Screening crystals that contain hafnium for a target formation energy

We search 10 crystals that contain hafnium for one with a formation energy of −3.0266 eV/atom. A deviation of up to 0.1000 eV/atom is accepted. Each candidate is calculated in turn with LDA in VASP.

We already have the volume per atom of each candidate from earlier calculations. The values are as follows.

| candidate | structure | volume per atom (Å³) |
|---|---|---|
| HfSiO4 | Cmmm | 9.91 |
| HfMoSi2 | Pmm2 | 15.51 |
| HfTaCN | R3m | 11.05 |
| HfTi3Si4 | Pmma | 14.53 |
| Hf3VO8 | Amm2 | 10.12 |
| Mg2HfGeO6 | R3 | 10.21 |
| SrCaHf2O6 | P4/mmm | 13.26 |
| HfWO5 | Cc | 11.81 |
| ZrHfTa2Si4 | Pmm2 | 16.33 |
| HfTa2N3 | P-6 | 11.44 |

Earlier results for crystals that contain hafnium show a pattern. Those with a larger volume per atom mostly have a higher formation energy. This guides our choice among them. The search begins with HfTa2N3, which gives −1.7363 eV/atom. Since the result is too high, the next candidate has a smaller volume per atom. It is HfSiO4, whose volume per atom is 9.91 Å³. The calculation gives −3.3854 eV/atom. A linear estimate from the last two results points to a volume per atom of about 10.24 Å³. The closest remaining candidate is Mg2HfGeO6, with 10.21 Å³. Its result is −3.0457 eV/atom. This crystal meets the target within the tolerance. No further candidates are needed.